One at a time, 8 crystals that contain lanthanum are calculated with revPBE in FLEUR until one has a density of states near the Fermi level of 1.4 states/eV per atom, within 0.1 states/eV per atom. Before these calculations, each structure was relaxed using PBEsol. Each candidate's mean atomic mass is known beforehand. The values are as follows.

| candidate | structure | mean atomic mass (u) |
|---|---|---|
| La6AlSn | P4/mmm | 122.39 |
| La6ZnPbC2 | P4/mmm | 113.01 |
| La6ZnSnC2 | P4/mmm | 104.16 |
| La6ZnGeC2 | P4/mmm | 99.55 |
| LaRh2Si2 | I4/mmm | 80.18 |
| LaIrSi3 | I4mm | 83.08 |
| LaZn5 | P6/mmm | 77.63 |
| La6ZnSiC2 | P4/mmm | 95.09 |

In earlier results for crystals that contain lanthanum, the density of states near the Fermi level was mostly higher where the mean atomic mass was higher. This rule, limited to crystals that contain lanthanum, informs the selection.

Starting with La6ZnSiC2, the result is 1.0 states/eV per atom.

Too low. The next candidate should have a higher mean atomic mass, so La6ZnPbC2 (113.01 u) is tried. It gives 0.9 states/eV per atom.

For La6ZnPbC2, the result moved away from the target rather than towards it. Mean atomic mass is therefore not the whole story. The search continues. Since the value is too low, La6AlSn is chosen for its higher mean atomic mass of 122.39 u. Its result is 1.4 states/eV per atom.

The crystal matches the target of 1.4 states/eV per atom, so no further crystals need checking.